# Identifying, among crystals that contain carbon, a crystal with the required minimum direct gap

Calculations with VASP, using PBEsol, are performed candidate by candidate in order to find which of 12 crystals that contain carbon has a minimum direct gap of 0.61 eV, within 0.10 eV. Previous calculations provide the formation energy for all of the candidates. These values are given below.

```
candidate           formation energy (eV/atom)
K4PdPtC4 (P-3m1)                        0.0081
Si3PbC4 (Pmm2)                          0.2602
Cd4CCl4 (I4/mmm)                       -0.3072
Ge3CO8 (C2)                            -1.5182
Ga4CO4 (Cmc2_1)                        -1.4058
ScGa3C3 (P6_3/mmc)                      0.0498
Si2GeC3 (I-4m2)                        -0.0534
SrAs2C (R-3m)                           0.2673
Li2SeC2SN2 (Pm)                        -0.2797
Cs2CO3 (P6_3/mcm)                      -1.7307
BPC2 (P222_1)                           0.1797
SiGeSnCO8 (Imm2)                       -1.5979
```

Earlier results for crystals that contain carbon show that those with a higher formation energy mostly have a smaller minimum direct gap, and this guides the choice of candidate. For Cd4CCl4, the first crystal calculated, the minimum direct gap is 1.11 eV. The value lies above the target, and ScGa3C3, whose formation energy of 0.0498 eV/atom is higher, is tried next. The result is 1.53 eV. With ScGa3C3, the value has moved in the wrong direction, so factors other than the formation energy must play a part. The search goes on. The next candidate, SrAs2C, has a higher formation energy, namely 0.2673 eV/atom, since the last result was too high. Its value is 0.63 eV. This is the crystal that was sought, and the search ends after three runs.